## Finding the pressure that gives ZnS (zinc blende) a target Poisson's ratio

I look for the pressure that gives ZnS (zinc blende) a Poisson's ratio of 0.3397, within 0.0040. Method: PBEsol, run in Quantum ESPRESSO. I can only run the calculation at 0, 3, 6, 9 and 12 GPa.

Starting point 0 GPa. Result: 0.3112.
I started at one end of the available settings and the value was too low. Every remaining setting lies on one side. With 3 GPa the value is 0.3372.
That is within the tolerance, so I stop here.